The question is at which share of Al replaced by Sc the lattice parameter b of AlGaO3 (Cm) reaches 3.0412 Å, within 0.0100 Å, and r2SCAN+rVV10 calculations in the unnamed code are used to find it. The calculations can only be done at 0, 25, 50, 75 and 100 %, not at values in between.

A first calculation at 100 % comes out at 3.1623 Å. The first run used the setting at the very end of the range, and its result was too high, so the search continued with the settings on the only side left, beginning with 50 %. It gave 3.0718 Å.

Drawing a straight line through the two most recent points puts the target near 33 %, so the next run is at 25 %, the closest setting available, and it yields 3.0238 Å. Since 25 % and 50 % are neighbours and their results fall on either side of 3.0412 Å, there is no setting left between them to try. Neither is within the tolerance, so the best we can report is 25 % with 3.0238 Å, along with a linear estimate of about 34 % for where the target would be reached.